For NbW3Te4Se4 (Pm) I wanted the share of Se replaced by S at which the lattice parameter b reaches 3.418 Å, within 0.006 Å. I searched for it with PBE+D3(BJ) calculations in VASP 6.6.1. The settings are limited to 0, 25, 50, 75 and 100 %, so any run has to use one of them.

At 100 %, the first run gave 3.301 Å.

My first run used a setting at one end of the available range, and its value was already too low. That left only the settings on one side, so I ran 50 % next, which gave 3.368 Å.

The value moved the right way, not far enough. At 0 %, further on, I got 3.420 Å.

Since this lies within the tolerance, no further runs were needed. The search took three runs in total.